# On the biaxial strain in the (001) plane needed for a given in-plane stress in Ti2SiGe3 (C222)

To find the biaxial strain in the (001) plane that brings the in-plane stress of Ti2SiGe3 (C222) to -5.97 GPa within 0.50 GPa, runs with MACE-MPA-0 in MACE are made at several settings. Runs could be performed at -2, -1, +1 and +2 % and at no other settings.

The search begins at +2 %, which gives 4.76 GPa.
Here the value was too high, and more stretching needs more tensile stress. The next setting chosen on that basis was -1 %, giving -2.87 GPa.
A straight line through the last two runs reaches the target at about -2.2 %. The nearest available setting is -2 %, which gives -6.05 GPa.
Since this is within the tolerance of the target value, the search was complete after three runs.